# Biaxial strain in its plane required for a target mean nearest-neighbour distance of Mo2SeS3 (single layer)

Calculations with PBEsol in VASP determine the biaxial strain in its plane at which the mean nearest-neighbour distance of Mo2SeS3 (single layer) comes to 2.403 Å, within 0.001 Å. The choice of setting is restricted to -1, -0.5, 0, +0.5 and +1 %.

At 0 %, the first result is 2.409 Å.

So far the value is too high, and stretching a crystal usually moves its atoms apart. This points to −1 %, which gives 2.403 Å. This meets the target within the tolerance, and no further runs are needed.